We ask at which strain along [1-100] under uniaxial stress the minimum optical phonon frequency of VN (WC type) reaches 438 cm⁻¹, within 1 cm⁻¹, and answer this with SevenNet-l3i5 calculations in SevenNet. No settings other than 0, +1, +2 and +3 % were considered in the runs.

At 0 %, the initial run returns 457 cm⁻¹. A value that is too high at the very end of the range leaves only one direction open. The search accordingly moves to +2 %, where the result is 444 cm⁻¹.

A straight line through the last two runs reaches the target at about +2.9 %. The nearest available setting is +3 %, which gives 438 cm⁻¹. This meets the target of 438 cm⁻¹ within the tolerance, which concludes the search after three runs.